Determination of the share of C replaced by Ge that yields a target distance to the site's neighbours in TiTa2NbC4 (Cmmm)

We determine the share of C replaced by Ge at which the distance to the site's neighbours of TiTa2NbC4 (Cmmm) reaches 2.400 Å to within 0.001 Å, using LDA calculations performed with VASP. Runs could be performed exclusively at 0, 6.25, 12.5 and 25 %, and no intermediate settings were considered.

An initial calculation at 6.25 % yields 2.397 Å. The first value is below the target, and a single point cannot show the trend. A run at 12.5 % therefore follows, giving 2.400 Å. The value thus meets the target of 2.400 Å within the stated tolerance, and the search ends here after two runs.